## Finding the pressure at which La2NiSnO6 (P4/mmm) reaches a target density

Question: at which pressure does the density of La2NiSnO6 (P4/mmm) reach 7.603 g/cm³, within 0.020 g/cm³? Calculations with PBEsol in VASP 6.6.1 answer it. Runs are possible only at 0, 3, 6, 9 and 12 GPa.

The first try uses 0 GPa and yields 7.353 g/cm³. The current result is too low. It is known that pressure raises the density. This points to 6 GPa, which gives 7.592 g/cm³. That is within the tolerance. The search ends after two runs.